Using biaxial strain in the (100) plane to adjust the density of HfPtSe4 (C2/m)

The question is this. At which biaxial strain in the (100) plane does the density of HfPtSe4 (C2/m) reach 8.654 g/cm³, within 0.010 g/cm³? We answer it with calculations using vdW-DF-C09 in SIESTA. Only a fixed set of settings can be run: -2, -1, 0 and +1 %.

Our first run is at 0 %. It yields 8.460 g/cm³. Here the result is too low. Since stretching a crystal usually lowers its density, we can tell where to look rather than guess. The next run uses -1 %, and it yields 8.549 g/cm³. The last two runs define a straight line. It meets the target at about -2.2 %, so we take the nearest setting, -2 %. The result is 8.647 g/cm³. The result lies within the tolerance, so no further runs are needed.